Finding the pressure that gives MgF2 (fluorite) a chosen density

We look for the pressure that brings the density of MgF2 (fluorite) to 3.602 g/cm³, within 0.020 g/cm³, using PBEsol calculations in ABINIT. The accessible settings are limited to 0, 4, 8 and 16 GPa.

The search starts at 0 GPa, which gives 3.427 g/cm³. The result so far is too low. As pressure raises the density, the search moves to 8 GPa, which yields 3.649 g/cm³.

The runs at 0 GPa and 8 GPa bracket the target. A run at 4 GPa, between them, gives 3.544 g/cm³. The target 3.602 g/cm³ lies between the results of the neighbouring settings 4 GPa and 8 GPa, yet both miss the tolerance. Closest: 8 GPa, giving 3.649 g/cm³. Linear interpolation puts the target at about 6.2 GPa.